A crystal with a given band gap among crystals that contain magnesium

Search over 12 crystals that contain magnesium for a band gap of 1.84 eV within 0.20 eV. Method: G0W0@r2SCAN in VASP, one candidate per run. The geometries come from an earlier relaxation with r2SCAN. The table gives the known mean atomic mass for every candidate.

```
candidate     structure  mean atomic mass (u)
Cs2Mg2SbP          P4mm                 77.86
Mg2Cd2TeS3          R3m                 62.15
MgTa2O6            C2/m                 53.58
MgBe3Se4          P-43m                 45.90
MgTe           P4_2/mnm                 75.95
MgO                R-3m                 20.15
MgZn3Te4           P3m1                 91.36
MgWN2          P6_3/mmc                 59.04
Mg2ZrTiO6        P4/mmm                 28.37
MgSe        zinc blende                 51.64
MgSn2PbTe4         P2/m                122.42
MgO         zinc blende                 20.15
```

For crystals that contain magnesium, earlier results link a higher mean atomic mass mostly to a smaller band gap. The next candidate is picked accordingly. For MgBe3Se4, tried first, the band gap comes out at 4.15 eV. Above the target, so a higher mean atomic mass is needed: Cs2Mg2SbP, at 77.86 u, gives 2.00 eV. This is the crystal sought. The search took two runs.